Finding the pressure that gives BaNaNbBiO6 (F-43m) a chosen change in volume per atom

The aim is a change in volume per atom of -6.58 % for BaNaNbBiO6 (F-43m), within 0.40 %, and the setting to vary is the pressure. Each run is a PBE calculation in VASP 6.6.1. For this question I work with the settings 4, 8, 12 and 16 GPa only, because those are the ones at which a run can be done.

At 4 GPa I obtain -2.88 %. My first run used a setting at one end of the range, and the value came out too high. That leaves settings on one side only, so I try 12 GPa next, which gives -7.47 %.

With the target somewhere between the results at 4 GPa and 12 GPa, I choose 8 GPa next. There I get -5.33 %. The search stops here without success. The results for 8 GPa and 12 GPa enclose -6.58 %, but both fall outside the tolerance. Of the two, 12 GPa comes closest with -7.47 %. A linear estimate between them gives about 10.3 GPa.